The question is which of 11 crystals of space group I-4m2 that contain phosphorus has a maximum zone-centre phonon frequency without LO shift of 307 cm⁻¹, within 10 cm⁻¹. I calculate the maximum zone-centre phonon frequency without LO shift with PBEsol in VASP, one candidate at a time. The table below lists the bulk modulus of each candidate from earlier calculations.

```
candidate  bulk modulus (GPa)
GaIn2As2P               62.64
AlIn4P5                 70.58
Al5Sb2P3                70.92
Al2BAs2P                92.03
GaIn2Sb2P               52.13
In3As2P                 59.07
GaIn2Bi2P               45.49
In5SbP4                 59.99
AlGa4As4P               72.97
AlGa2SbP2               72.18
GaB2P3                 132.79
```

For crystals of space group I-4m2 that contain phosphorus, earlier results link a higher bulk modulus to a higher maximum zone-centre phonon frequency without LO shift in most cases. That guided which candidate I took. Starting with GaB2P3, I obtain a maximum zone-centre phonon frequency without LO shift of 727 cm⁻¹. Above the target, so next comes GaIn2As2P, whose bulk modulus is lower at 62.64 GPa. It gives 311 cm⁻¹. This is the crystal I was looking for, so the search ends here.